## Looking through crystals that contain silicon for a set value of density

We are looking for a crystal with a density of 2.7 g/cm³, give or take 0.1 g/cm³, among 11 crystals that contain silicon. Each candidate is calculated in turn with PET-OMAD-S, using UPET.

For guidance, the known mean atomic mass of each candidate:

\begin{tabular}{lr}
\hline
candidate & mean atomic mass (u) \\
\hline
Si3C (P-3m1) & 24 \\
SiGe (P-3m1) & 50 \\
SiGe5Sn2 (I-42m) & 79 \\
Lu2Sc2Si3 (P-6m2) & 75 \\
SiGe5Sn2 (Pm) & 79 \\
HfSi2Ge2C (Cm) & 65 \\
Pd3PtSiGe3 (Imm2) & 95 \\
MoSi2 (fluorite) & 51 \\
SiGeSe2S2 (C2) & 54 \\
SiO2 (R32) & 20 \\
YNbBe2SiGe (P-3m1) & 50 \\
\hline
\end{tabular}

Among crystals that contain silicon, a higher mean atomic mass has mostly gone with a higher density in earlier results. The search uses this as a guide.

The first candidate is MoSi2, and its density comes out as 5.2 g/cm³. Too high. Moving to a lower mean atomic mass, we try SiO2 (20 u), which gives 2.1 g/cm³. The last two results, joined by a straight line, point to a mean atomic mass of about 26 u. Running Si3C (24 u), the nearest remaining, gives 2.8 g/cm³. This crystal meets the target of 2.7 g/cm³, so no further candidates need checking.